This entry records the search for a crystal, among 14 sheets that contain selenium, with a minimum direct gap of 1.77 eV, within 0.06 eV. The minimum direct gap is calculated with PBE+D3(BJ) in GPAW, one candidate at a time.

For each candidate, the mean nearest-neighbour distance is available from earlier work and appears in the table below.

```
candidate,form,mean nearest-neighbour distance (Å)
Pt2SnSe5S,single layer,2.501
P2Se3,2 layers,2.305
ZrHfSeS3,single layer,2.567
BiAsTeSe2,"turned 180°, Te over Se",2.829
Sb2TeSe2,3 layers,2.905
ZrHfSe4,2 layers,2.673
ZnPbSe2,single layer,2.593
HfSe2,5 layers,2.671
BiSbTeSe2,"parallel, Se over Te",2.900
Ga2SeS,"parallel, Se over Ga",2.419
ScSb3Te4Se2,single layer,2.831
InSb3Te5Se,single layer,2.943
BiSbTe2Se,"parallel, Te over Sb",3.006
WSeS,"turned 180°, S over W",2.454
```

For sheets that contain selenium, previous results show a tendency for the minimum direct gap to be smaller where the mean nearest-neighbour distance is larger. This is used to guide the search.

1. Calculated first, HfSe2 gives a minimum direct gap of 1.37 eV.
2. With the value too low, Pt2SnSe5S is chosen next for its smaller mean nearest-neighbour distance of 2.501 Å. The calculation returns 1.28 eV.
3. For Pt2SnSe5S the value moved in the wrong direction. This indicates that the mean nearest-neighbour distance does not fully determine the result, and the search goes on. With the value too low, P2Se3 is chosen next for its smaller mean nearest-neighbour distance of 2.305 Å. The calculation returns 1.75 eV.

With this result inside the tolerance, the crystal sought has been found after three runs.